This search looks for a density of 5.66 g/cm³, within 0.30 g/cm³, among 11 crystals that contain molybdenum. Each candidate is calculated in turn with PET-OMAD-S in UPET.

Each candidate is listed with its known mean atomic mass.

<table>
<tr><th>candidate</th><th>structure</th><th>mean atomic mass (u)</th></tr>
<tr><td>TaNbMo2</td><td>Cmmm</td><td>116</td></tr>
<tr><td>ZrTi2MoSi8</td><td>C222</td><td>42</td></tr>
<tr><td>TaMoC2</td><td>Pmm2</td><td>75</td></tr>
<tr><td>W3MoO12</td><td>Pmm2</td><td>52</td></tr>
<tr><td>NbVMo2</td><td>P2/m</td><td>84</td></tr>
<tr><td>Mo5As4</td><td>I4/m</td><td>87</td></tr>
<tr><td>Cr2WMoN4</td><td>P3m1</td><td>55</td></tr>
<tr><td>Na2MoSnO6</td><td>R-3</td><td>36</td></tr>
<tr><td>ReMo</td><td>CsCl type</td><td>141</td></tr>
<tr><td>Re2MoO9</td><td>Cmmm</td><td>51</td></tr>
<tr><td>Ba3Mo2O7</td><td>I4/mmm</td><td>60</td></tr>
</table>

Previous results on crystals that contain molybdenum indicate that the density is mostly higher where the mean atomic mass is higher. The search relies on this trend. Cr2WMoN4 is calculated first. The result is 10.23 g/cm³. The result is too high. We therefore pick a crystal with a lower mean atomic mass: Na2MoSnO6, at 36 u. It gives 5.05 g/cm³. A straight line through the last two results puts the target at a mean atomic mass of about 38 u. Among the remaining candidates, ZrTi2MoSi8 comes nearest, at 42 u. It gives 4.92 g/cm³. Contrary to the trend, ZrTi2MoSi8 takes us further from the target. This shows that the mean atomic mass does not decide everything. We continue. Since the value is below the target, we try Re2MoO9, with a higher mean atomic mass of 51 u. This gives 5.80 g/cm³. With this result inside the tolerance, the search identifies this crystal and stops.